The task is to find the pressure at which the band gap of NaS (P6_3/mmc) reaches 1.15 eV, within 0.01 eV. Calculations with optB88-vdW in CP2K 2026.2 answer this. Calculations are available only at 0, 2, 4 and 6 GPa.

A first calculation at 0 GPa yields 1.10 eV.

The first run used an extreme setting. Its value was too low. Only settings on one side remain. The next run uses 2 GPa. It gives 1.15 eV.

The tolerance is met. The search took two runs in total.